This search targets a transverse strain of 0.219 %, within 0.020 %, for Si3Ge (P3m1). The variable is the strain along [0001] under uniaxial stress, and PBE calculations in GPAW 26.7.0 supply each value. Only the settings -1.6, -0.8, +0.8 and +1.6 % enter the calculations, so the answer must come from among them.

Starting at -0.8 %, we find 0.111 %. The search now has a value that is too low. Because a crystal that is stretched in one direction usually shrinks across it, it turns to -1.6 %, and this run produces 0.228 %. With this result inside the tolerance, the search concludes.